Calculations with PBE in GPAW are used to find which of 12 crystals that contain zinc has a formation energy of -1.9110 eV/atom. Candidates are taken one by one, and a deviation of up to 0.0800 eV/atom is accepted. The mean nearest-neighbour distance of each candidate is known from earlier calculations:

| candidate | structure | mean nearest-neighbour distance (Å) |
|---|---|---|
| KScZn2F8 | Cm | 2.0349 |
| Li4Zn4AsP3 | P-43m | 2.5082 |
| Mg2ZnCdO4 | P3m1 | 2.0149 |
| MgZn5S6 | P3m1 | 2.3629 |
| Na2TaZnO4 | P-6m2 | 2.0410 |
| Zn3CdS4 | P-43m | 2.3908 |
| ZnO | zinc blende | 2.0003 |
| MnZn3 | P4/mmm | 2.6670 |
| ZnPbS2 | I4/mcm | 2.5872 |
| MgZnO2 | R-3m | 2.1346 |
| Zn4SiSnO8 | P2/m | 1.9371 |
| Zn3Cd | Pmm2 | 2.7475 |

The search relies on a trend seen in earlier results for crystals that contain zinc. Those with a larger mean nearest-neighbour distance mostly have a higher formation energy. First comes Na2TaZnO4, with a formation energy of -1.7934 eV/atom. The value lies above the target, so the next candidate needs a smaller mean nearest-neighbour distance. Mg2ZnCdO4, with 2.0149 Å, gives -1.8858 eV/atom. That settles it: this is the crystal that was looked for.